Using PBEsol in VASP, we look for the strain along [1-100] under uniaxial stress that brings the density of states near the Fermi level of HfWSiC (R3m) to 0.34 states/eV per atom, with a tolerance of 0.01 states/eV per atom. The available settings are limited to -2, -1, 0, +1 and +2 %.

Starting at 0 %, the result is 0.40 states/eV per atom. Since the value is too high and one run shows no direction, we add a run at +1 %. It comes out at 0.37 states/eV per atom. Drawing a straight line through the last two results, we expect the target near +2.0 %. We take the closest available setting, +2 %, and get 0.34 states/eV per atom. That meets the target: at +2 % the value is 0.34 states/eV per atom, close enough to 0.34 states/eV per atom, after three runs in total.